The task is to find, among 10 films with (110) faces, a crystal whose maximum atomic spin moment is 0.9 μB to within 0.1 μB. Each candidate is calculated in turn with PBE, using GPAW.

Earlier calculations already give the mean nearest-neighbour distance for each candidate, as listed in the following table.

| candidate | crystal structure | film | mean nearest-neighbour distance (Å) |
|---|---|---|---|
| Hf2V3B5(110) | – | 8 Å, Hf at the surface | 2.14 |
| AlFe(110) | CsCl type | 6.1 Å | 2.49 |
| NiCuRu(110) | I4mm | 7.3 Å | 2.48 |
| MnPtSb(110) | – | 11 Å, Mn at the surface | 2.64 |
| Fe2NiCu(110) | P4/mmm | 7.1 Å | 2.47 |
| FeCoNi2B2(110) | Fmm2 | 3.6 Å | 1.95 |
| BeCo(110) | CsCl type | 5.5 Å | 2.23 |
| MnZnPd2(110) | Pmmm | 6.7 Å | 2.64 |
| AlFeCo2(110) | P4/mmm | 8.1 Å | 2.42 |
| Mn2Fe3Ni5(110) | – | 9 Å, Mn at the surface | 2.49 |

Since earlier results for films with (110) faces show that those with a larger mean nearest-neighbour distance mostly have a larger maximum atomic spin moment, we let the mean nearest-neighbour distance guide our choice.

We begin the search with Fe2NiCu(110), obtaining a maximum atomic spin moment of 2.9 μB. Since we are above the target, the next candidate should have a smaller mean nearest-neighbour distance. We choose Hf2V3B5(110), whose mean nearest-neighbour distance is 2.14 Å, and get 0.1 μB. A straight line through the last two results puts the target at a mean nearest-neighbour distance of about 2.23 Å. Of the candidates left, BeCo(110) is closest, at 2.23 Å. It gives 0.9 μB. The search among the crystals is complete, since this one meets the target of 0.9 μB.